Among 15 crystals that contain molybdenum, find one with a density of 7.1 g/cm³ (tolerance 0.5 g/cm³). Calculations: MACE-MPA-0 in MACE, one candidate per run. Each candidate's mean atomic mass is known in advance:

```
candidate,structure,mean atomic mass (u)
TiMoSi,half-Heusler,57.30
Cr2Mo5,Fmmm,83.39
RhMo7,Amm2,96.82
Zr3Mo3CN5,P3m1,53.63
MoSb2,Pnnm,113.16
W4Mo,C2/m,166.26
Sc2MoN2O2,P-6m2,35.12
CoRe6Mo,P-6m2,159.02
Ag2ReMoO6,R-3,59.39
TaWMoC3,P3m1,82.80
CrCd2MoO8,I-4m2,41.73
CoMo3B3,Cmcm,54.17
TiWMoSi3,Amm2,68.65
Mo2AlC,P6_3/mmc,57.72
NiMo2,P-3m1,83.53
```

The choice uses a trend from earlier results for crystals that contain molybdenum: where the mean atomic mass is higher, the density is mostly higher too.

The first candidate is RhMo7, with a density of 10.2 g/cm³.

Since the value is too high, the next candidate is TiWMoSi3, whose mean atomic mass is lower (68.65 u). Result: 8.0 g/cm³.

By a linear estimate the target needs a mean atomic mass of about 57.13 u. I ran TiMoSi (57.30 u), the nearest remaining, and got 5.5 g/cm³.

A linear estimate from the last two points gives a mean atomic mass of about 64.56 u. Ag2ReMoO6 (59.39 u) is nearest and gives 8.0 g/cm³.

Above the target. A lower mean atomic mass is tried with Mo2AlC (57.72 u), which gives 7.2 g/cm³.

So this one matches 7.1 g/cm³, and the search ends here.